**Finding the biaxial strain in the (10-10) plane that gives MgZn5O6 (P3m1) a chosen strain normal to the plane**

At which biaxial strain in the (10-10) plane does the strain normal to the plane of MgZn5O6 (P3m1) reach -3.5 %, to within 0.3 %? Calculations with PBEsol in VASP 6.6.1 answer the question. The available runs cover -3, -1.5, +1.5 and +3 % and nothing in between.

Starting from +1.5 %, the calculation gives -1.7 %. It is known that a crystal that is stretched in a plane usually gets thinner across it. With the current value too high, the search moves to +3 % and obtains -3.3 %. This lies close enough to the target to end the search.